For CaAgAs (P-62m), which share of As replaced by P brings the Debye temperature to 269 K? We accept a result within 2 K. Calculations are done with SevenNet-0, using SevenNet 0.13.0. The setting is limited to a fixed set. It can take 0, 33.3, 66.7 and 100 %, and nothing in between.

First run: 66.7 %. Result: 257 K.

Too low. With one point the direction is unclear. A second run at 0 % gives 231 K.

The last two runs define a straight line. It meets the target at roughly 97 %. At 100 %, the nearest setting, we get 268 K.

This meets the target of 269 K. The search took three runs.

The table sums up the runs. The rows follow the order of calculation.

| share replaced (%) | elastic Debye temperature (K) |
|---|---|
| 66.7 | 257 |
| 0 | 231 |
| 100 | 268 |